Selection from bismuth-doped crystals by substitution energy

Here the question is which of 12 bismuth-doped crystals reaches a substitution energy of 5.25 eV within 0.30 eV, answered by calculating one candidate at a time with r2SCAN in the unnamed code.

The distance to the site's neighbours of each candidate, known from earlier calculations, is listed in the following table.

```
candidate	crystal structure	defect	mean distance to neighbours (Å)
SiC	P6_3mc	Bi-doped, cell of 32 atoms	2.167
ThRu2Ge2	I4/mmm	Bi-doped, cell of 25 atoms	2.674
ZrSiO4	I4_1/amd	Bi-doped, cell of 48 atoms	2.031
In2S3	R-3c	Bi-doped, cell of 40 atoms	2.775
WSi2	P6_222	Bi-doped, cell of 27 atoms	2.766
Si3Ge6Sn	R3m	Bi-doped, cell of 30 atoms	2.729
MgSiO3	C2/c	Bi-doped, cell of 40 atoms	2.090
GaAs	wurtzite	Bi-doped, cell of 48 atoms	2.648
SiGe	zinc blende	Bi-doped, cell of 54 atoms	2.677
Ta2VO6	P4_2/mnm	Bi-doped, cell of 36 atoms	2.284
Se	P3_121	Bi-doped, −2.25% biaxial strain in the (0001) plane, cell of 27 atoms	2.740
Ge2SnTe2Se	Cm	Bi-doped, cell of 24 atoms	3.081
```

Earlier results for bismuth-doped crystals show that those with a larger distance to the site's neighbours mostly have a lower substitution energy. This trend guided the choice of candidates. Calculation starts with Bi-doped SiGe, which gives 1.66 eV. Below target. Next is Bi-doped Ta2VO6, chosen for its smaller distance to the site's neighbours (2.284 Å), with the result 5.46 eV. The search thus ends with this crystal, which meets the target within the tolerance.